Here we search 13 crystals that contain chlorine for a volume per atom of 31.44 Å³, allowing 0.70 Å³ either way. Every calculation is a PET-MAD-S 1.6 run in UPET, made for one candidate before moving on.

The table lists the candidates together with their mean atomic masses, which are already known.

| candidate | structure | mean atomic mass (u) |
|---|---|---|
| TlHgCl3 | cubic perovskite | 102.26 |
| Li4AgBr2Cl3 | Immm | 40.18 |
| Cs2AgSbCl6 | P4/mmm | 70.81 |
| Hg2PCl | R3m | 116.90 |
| CsRbTlBiCl6 | F-43m | 84.44 |
| Cs2AgPCl6 | Fm-3m | 61.74 |
| KPb2PCl2 | P-6m2 | 92.56 |
| KCl | rock salt | 37.27 |
| Rb2GaAuCl6 | Fm-3m | 65.03 |
| Pb2SbCl | P3m1 | 142.90 |
| LiGaAsCl | I2_12_12_1 | 46.76 |
| Ag5Cl4F | I4/mmm | 70.01 |
| Ni2NCl | P-4m2 | 41.71 |

We are guided by earlier results for crystals that contain chlorine: within this group, a higher mean atomic mass mostly goes with a larger volume per atom.

Take CsRbTlBiCl6 first. Its calculated volume per atom is 36.83 Å³. To bring the value down, we move to Cs2AgPCl6, whose mean atomic mass of 61.74 u is lower. Its result is 27.31 Å³. Drawing a straight line through the two most recent results, we expect the target near a mean atomic mass of 71.59 u. The closest remaining candidate is Cs2AgSbCl6, at 70.81 u, which yields 31.48 Å³. This crystal is therefore the one we wanted, found after three runs.